# Finding the thickness of a film with (110) faces that gives CoNi (P4/mmm) a chosen mean nearest-neighbour distance

For CoNi (P4/mmm), we look for the thickness of a film with (110) faces that gives a mean nearest-neighbour distance of 2.39 Å, to within 0.01 Å. Each run is a SevenNet-l3i5 calculation in SevenNet 0.13.0. We can carry out runs at 3.4, 5.1, 6.9 and 8.6 Å and at no other settings.

Our first calculation is made at 6.9 Å. It gives 2.43 Å. We are above the target, and one run cannot show the way. A second run, at 5.1 Å, gives 2.39 Å. The search is finished, since this value is close enough to 2.39 Å. It took two runs.